Which of the crystals of space group P-6m2 that contain carbon has the wanted longitudinal speed of sound?

Among 17 crystals of space group P-6m2 that contain carbon, we look for one with a longitudinal speed of sound of 5.063 km/s, within 0.100 km/s. We calculate candidates one by one with MACE-MPA-0 in MACE 0.3.16.

The mean atomic mass is known for all candidates. The table collects it.

```
candidate	mean atomic mass (u)
TaNb2CN2	68
HfTaC2	96
ZrTaAlC	78
HfTiWC	106
Zr6AlSiC4	54
Mn4AlGaC2	43
TaVBe2C2	46
ZrHfCN	74
TaVC2	64
AlGaW4C2	107
VMnC2	32
Li6CS	11
Hf6AlSiC4	98
TaAlMoC	79
TiNbAlC	45
Zr4SeC2S	62
HfTaAlC	100
```

The choice follows a trend seen in earlier results for crystals of space group P-6m2 that contain carbon. Those with a higher mean atomic mass mostly have a lower longitudinal speed of sound.

For TaNb2CN2, our first candidate, the longitudinal speed of sound is 6.882 km/s. The value is too high. Next comes AlGaW4C2, whose mean atomic mass of 107 u is higher, and it gives 5.022 km/s. This crystal meets the requirement, and we end the search.